The strain along [110] under uniaxial stress is varied for CaF2 (fluorite). The aim is a band gap of 7.16 eV, with a tolerance of 0.01 eV. Quantum ESPRESSO 7.5 computes each run with PBEsol. The available settings are -2, -1, 0, +1 and +2 %. No others can be used.

The first run is at -1 %. It gives 7.25 eV. The value is too high. With one run, the direction is unclear. We add a run at 0 %, with result 7.24 eV. The value moved toward the target but fell short of it. We go further, to +1 %. The result is 7.20 eV. The linear estimate from the last two runs is about +2.0 %. We run the nearest setting, +2 %. The result is 7.16 eV. This is within the tolerance. The search ends.